To find the biaxial strain in the (0001) plane that brings the in-plane stress of SiGeN2 (R3m) to -3.46 GPa (within 0.60 GPa), I ran a series of MACE-MPA-0+D3(BJ) calculations in MACE 0.3.16. The only settings I can do runs at are -2, -1, +1 and +2 %.

I started at -2 % and got -6.32 GPa.

The current value is too low. I went to -1 % because more stretching needs more tensile stress, and that run returned -3.14 GPa.

That is within the tolerance, so I stopped there.

Between the runs, an interpolation puts exactly -3.46 GPa at about -1.10 %.